# Search among crystals that contain nickel for a target mean nearest-neighbour distance

The search concerns 11 crystals that contain nickel, of which one with a mean nearest-neighbour distance of 2.37 Å (within 0.01 Å) is wanted. Each mean nearest-neighbour distance is calculated separately with PBE in the unnamed plane-wave code.

The mean atomic mass of each candidate is already known and is listed below.

| candidate | mean atomic mass (u) |
|---|---|
| NiPtW2 (C2/m) | 155.4 |
| TiAlNi (P3m1) | 44.5 |
| ZnNiIN (R3m) | 66.2 |
| Ti2NiRu (P4/mmm) | 63.9 |
| Ni4PdSi10 (Immm) | 41.5 |
| Co3NiPt4 (Im-3m) | 127.0 |
| Ni3PtSi4 (Pmc2_1) | 60.4 |
| La2NiSnO6 (P2_1/c) | 55.1 |
| NiPt2Ru (P4/mmm) | 137.5 |
| V4Co2Ni2Si3Ge (Fmm2) | 49.7 |
| Ni3Cu3Sn2 (Pm) | 75.5 |

Among crystals that contain nickel, a larger mean nearest-neighbour distance is mostly seen where the mean atomic mass is higher, according to earlier results. This guides the selection.

For NiPt2Ru, taken first, the mean nearest-neighbour distance is found to be 2.65 Å. This is too high, so a crystal with a lower mean atomic mass is taken next: Ni3Cu3Sn2, with 75.5 u. It gives 2.59 Å. Too high a value is obtained, so the search moves to a lower mean atomic mass. For Ni4PdSi10, with 41.5 u, the result is 2.37 Å. The target value of 2.37 Å is reached with this crystal, after three runs in total.